Take PtSeS (single layer). We change its biaxial strain in its plane until the film height is 2.66 Å, within 0.01 Å. The calculations are GFN1-xTB, done in tblite 0.8.0. The catch is that runs exist for -2, -1, 0, +1 and +2 % and for nothing in between.

The search begins at 0 %, which gives 2.61 Å.

The value is below the target. We do not yet know the direction, so the next run is at -1 %. That gives 2.66 Å.

That is close enough to the target. The search took two runs.